This page records a search for the strain along [010] under uniaxial stress that brings the volume per atom of Al2CuS2O2 (Imma) to 12.87 Å³ (tolerance 0.01 Å³), using SevenNet-l3i5 as implemented in SevenNet. Results can be obtained at 0, +0.5, +1 and +1.5 %, but not at intermediate or further settings.

The search begins at +0.5 %, where the result is 12.90 Å³.

The result up to this point is too high. Given that stretching a crystal usually gives it more volume, the setting 0 % is taken next, and it gives 12.87 Å³. As this lies within the tolerance around the target value, 12.87 Å³, the search stops here after two runs.